# Searching crystals that contain tantalum for a given band gap

Here's a search through 12 crystals that contain tantalum for a band gap of 4.24 eV (tolerance 0.20 eV). Each band gap is an LDA calculation in GPAW 26.7.0, done one candidate at a time. The structures themselves come from an earlier relaxation with PBEsol, not with the method used here. These are the candidates, along with their mean atomic mass, which is already known:

```
candidate,mean atomic mass (u)
Ca2ScTaO6 (Pmm2),40.21
Ta2MoCN2 (Amm2),82.98
Sr2TaAlO6 (I4/m),47.92
TaSi2SnC2 (P3m1),63.31
Ta3VS10 (Pm),65.31
ScTaSi2O8 (I-4m2),34.17
Ta2NbSi6 (C222),69.26
TaC (zinc blende),96.48
TaGaO4 (P2/c),52.44
Mg4Ta2O9 (P-3c1),40.21
YTaSe4 (P-4m2),97.62
LiTaO3 (R-3),47.18
```

Earlier results for crystals that contain tantalum show that a higher mean atomic mass mostly goes with a smaller band gap, so that's a useful guide for picking the next candidate.

TaGaO4 comes first, at 3.39 eV.

The value falls short, so the search moves to a lower mean atomic mass. Mg4Ta2O9, with 40.21 u, comes out at 4.18 eV.

This one meets the target of 4.24 eV, so the search ends here after two runs.